Using r2SCAN+D4 in the unnamed code, the thickness of a film with (110) faces was adjusted from run to run to bring the band gap of Mg3ZnO4 (P4/mmm) to 2.897 eV, within 0.009 eV. The available settings are limited to 4.2, 6.3, 8.5 and 10.6 Å.

The search begins at 8.5 Å, which yields 3.053 eV.

The value is above the target. With only one point the direction is unclear, so 4.2 Å is tried next, giving 2.894 eV.

This meets the target within the tolerance, and the search finished after two runs.